This section locates, by PBEsol calculations in ABINIT, the pressure for which the lattice parameter a of Li2Te (antifluorite) equals 6.3490 Å within 0.0100 Å. Calculations are available only at 0, 1.5, 3 and 4.5 GPa.

At 3 GPa, the first calculation yields 6.2591 Å.

It is known that pressure usually shortens the lattice parameters. As the result was too low, the search moved to 1.5 GPa and obtained 6.3472 Å.

The target of 6.3490 Å is thus met within the tolerance, and the search stops here.